**A target band gap among crystals that contain nitrogen**

The search asks which of 10 crystals that contain nitrogen has a band gap of 1.399 eV, within 0.100 eV. The band gap is calculated with G0W0@PBE in VASP 6.6.1, one candidate at a time. The geometries come from an earlier relaxation with r2SCAN and were kept as they were for the present calculations.

Before any calculation of the target property, the mean atomic mass of every candidate was already available, as listed below.

| candidate | structure | mean atomic mass (u) |
|---|---|---|
| Ga3InN4 | P3m1 | 47.50 |
| YScGa2N4 | P4mm | 41.17 |
| Al5InN6 | P3m1 | 27.81 |
| Ga2BN3 | R3 | 32.05 |
| AlBN2 | P-4m2 | 16.45 |
| YIn5N6 | P-3m1 | 62.25 |
| YAl5N6 | P-3m1 | 25.65 |
| InBN2 | P3m1 | 38.41 |
| AlBN2 | P3m1 | 16.45 |
| GaBN2 | P3m1 | 27.14 |

In earlier results for crystals that contain nitrogen, a smaller band gap mostly appears together with a higher mean atomic mass, and the search used this relation to decide which candidates to calculate. For AlBN2 (P-4m2), the first crystal tried, the result is 4.034 eV. To bring the value down, the search turns to InBN2, which has a higher mean atomic mass of 38.41 u. Its result is 1.631 eV. The last two results, joined by a straight line, point to a mean atomic mass of about 40.53 u. Since YScGa2N4 comes nearest among those left, with 41.17 u, it is calculated next and gives 1.341 eV. This crystal is therefore the one the search was looking for, found after three runs.